Which of 11 crystals that contain palladium has a mean nearest-neighbour distance of 1.933 Å, within 0.040 Å? Candidates are run in turn with PBE in VASP 6.6.1.

The mean atomic mass is already known for all candidates and is listed as follows.

```
candidate       structure  mean atomic mass (u)
PdPtIr2Si4             Pm                   100
Co2PdPtO4            C2/m                    60
PdSe          zinc blende                    93
MnFe3Pd2Pt2          P4mm                   103
AgPd2Sn             F-43m                   110
CuPd3          Cu3Au type                    96
PdRuSi2            Pmn2_1                    66
Mg2PdPt           Heusler                    88
Sc2PdPt           Heusler                    98
PdPt3Si4             I4mm                   100
Co4NiPdGe2O8         C2/m                    42
```

The choice of candidates follows a trend seen earlier for crystals that contain palladium. Where the mean atomic mass is higher, the mean nearest-neighbour distance is mostly larger as well.

PdPtIr2Si4 is calculated first and gives 2.415 Å. The result is too high. PdRuSi2, with a lower mean atomic mass (66 u), follows and gives 2.424 Å. Against the rule of thumb, the result for PdRuSi2 increased the distance to the target. Mean atomic mass does not account for everything, so further candidates are calculated. Since the result is above target, Co4NiPdGe2O8 is chosen for its lower mean atomic mass of 42 u. It gives 1.931 Å. The value agrees with 1.933 Å within tolerance, which identifies this crystal as the one being searched for.